## Setting the mean nearest-neighbour distance of CsRbMg2Cl6 (P-6m2) by means of biaxial strain in the (0001) plane

At which biaxial strain in the (0001) plane does the mean nearest-neighbour distance of CsRbMg2Cl6 (P-6m2) come to 2.751 Å, within 0.002 Å? The search answers this with PBE calculations in ABINIT. Calculations are available only at -3, -2, -1 and 0 %.

A first calculation at 0 % yields 2.754 Å.

A result that is too high calls for a change of setting. The change is chosen because stretching a crystal usually moves its atoms apart. -1 % is taken next. It yields 2.746 Å. Settings -1 % and 0 % are neighbours. One result lies above 2.751 Å, the other below it. Both are outside the tolerance. The closer result belongs to 0 % and is 2.754 Å. A linear estimate places the target at about -0.4 %.